### Matching a required minimum optical phonon frequency among crystals of space group Pmmn

Task: find which of 12 crystals of space group Pmmn has a minimum optical phonon frequency of 85.62 cm⁻¹, within 3.00 cm⁻¹. Minimum optical phonon frequency is calculated one candidate at a time with PET-OMat-S in UPET 0.3.1. The bulk modulus of each candidate is known from earlier calculations and is listed below.

```
candidate	bulk modulus (GPa)
HfVNi4	173.35
ZrTiC2	223.77
Ag2PdSn	93.29
Cu3Pb	70.42
CoCu2Sn	130.05
Co3Ag	146.91
Ni3Ru	187.79
Cu3Ag	123.54
TiNiSi2	139.06
NiCu2Sn	126.06
WMoSi4	208.81
HfNbN2	286.17
```

The choice is guided by earlier results for crystals of space group Pmmn: where the bulk modulus is higher, the minimum optical phonon frequency is mostly higher as well.

The search starts with HfNbN2: minimum optical phonon frequency is 130.75 cm⁻¹. To bring the value down, WMoSi4 (bulk modulus 208.81 GPa, so lower) is tried: 131.09 cm⁻¹. For WMoSi4, the result departs from the target despite its bulk modulus. The search goes on. To bring the value down, Co3Ag (bulk modulus 146.91 GPa, so lower) is tried: 83.06 cm⁻¹. With this result inside the tolerance, this crystal is the answer. The search ends.